Reaching a set mean nearest-neighbour distance in B6PN5 (Cm) by varying the biaxial strain in the (010) plane

The question is which biaxial strain in the (010) plane gives B6PN5 (Cm) a mean nearest-neighbour distance of 1.5848 Å, to within 0.0020 Å. I answered it with GFN1-xTB calculations in tblite. Runs are only available at -2, -1, 0, +1 and +2 %.

First run at 0 %, result 1.6051 Å. Stretching a crystal usually moves its atoms apart. With the current value too high, that points to -2 %, and the run there gives 1.5836 Å. Close enough to 1.5848 Å, so that ends the search after two runs.